Calculations with PBEsol in GPAW 26.7.0 are used to find which of 10 crystals that contain antimony has a volume per atom of 30.29 Å³, within 0.40 Å³. They are made for one candidate at a time.

For every candidate the mean atomic mass is already known, and the table below lists it.

```
candidate	structure	mean atomic mass (u)
InBSbP	P3m1	69.59
In3SbAs2	I-4m2	102.68
Zr3Nb3SnSb	R3	99.11
Al4SbAs3	P-43m	56.81
GaSb	zinc blende	95.74
PbSb	P4/mmm	164.48
Li3SbS3	R-3	34.11
AlGa2InSbAs3	Pmm2	78.47
Al3Sb2As	I-4m2	66.56
InSb	CsCl type	118.29
```

Among crystals that contain antimony, a higher mean atomic mass has mostly gone together with a larger volume per atom in earlier results, and the search makes use of this. For InSb, the first candidate, the calculation gives a volume per atom of 25.73 Å³. This is too low, so the next candidate should have a higher mean atomic mass: PbSb, with a mean atomic mass of 164.48 u. It gives 30.26 Å³. Its result lies within the tolerance of the target, so this is the crystal sought, found after two runs.